## The in-plane stress of ZrHf2Ti2N5 (Imm2) as a function of biaxial strain in the (100) plane

Calculations with PBE in VASP 6.6.1 serve to find the biaxial strain in the (100) plane that brings the in-plane stress of ZrHf2Ti2N5 (Imm2) to 8.004 GPa, to within 0.900 GPa. Calculations are available only at -1.6, -0.8, +0.8 and +1.6 %, so the answer must be chosen from these settings.

A first calculation at −0.8 % yields −4.480 GPa.

It is known that more stretching needs more tensile stress. The present value is too low, so the search moves to +0.8 % and obtains 4.193 GPa.

A straight line through the last two runs reaches the target near +1.50 %. The nearest available setting, +1.6 %, gives 8.105 GPa.

The target of 8.004 GPa is thereby reached within the tolerance, after three runs in total.